Exercise: searching films with (11-20) faces for a wanted ionisation energy

This example searches among 15 films with (11-20) faces. The goal is an ionisation energy of 3.7 eV, within 0.1 eV. Each run calculates one candidate with PBE+D3(BJ) in VASP 6.6.1. The structures used here come from an earlier relaxation with PBEsol.

We already know the band gap of every candidate from earlier calculations. The values are as follows.

| candidate | crystal structure | film | band gap (eV) |
|---|---|---|---|
| Al4PN3(11-20) | P3m1 | 8.2 Å | 1.004 |
| Zn3Cd2S5(11-20) | R3m | 5.9 Å | 2.319 |
| Al4C3(11-20) | R-3m | 6.7 Å | 1.432 |
| Cd5TeSeS3(11-20) | R3m | 8.5 Å | 1.468 |
| CuCl(11-20) | wurtzite | 9.3 Å | 1.345 |
| CaAlAs(11-20) | P3m1 | 9.9 Å | 0.331 |
| Zn3SeS2(11-20) | P3m1 | 5.8 Å | 2.253 |
| NaBiS2(11-20) | R-3m | 16.1 Å | 1.545 |
| GaP(11-20) | wurtzite | 5.7 Å | 1.090 |
| AlInAsP(11-20) | P3m1 | 8.1 Å | 1.484 |
| GaInSbAs(11-20) | R3m | 4.3 Å | 1.221 |
| Zn3BeSeS3(11-20) | P3m1 | 9.4 Å | 2.566 |
| GaInAs2(11-20) | R3m | 8.3 Å | 1.036 |
| GaAlSb2(11-20) | R3m | 4.3 Å | 1.178 |
| Ga2In3As2P3(11-20) | R3m | 8.2 Å | 1.199 |

Among films with (11-20) faces, a larger band gap mostly goes with a higher ionisation energy. This is known from earlier results, and it guides our choice.

First we calculate Zn3SeS2(11-20). This gives 5.8 eV. The value is above the target. The next candidate should have a smaller band gap. We take CaAlAs(11-20), whose band gap is 0.331 eV. The result is 3.7 eV. This crystal is the one we were looking for.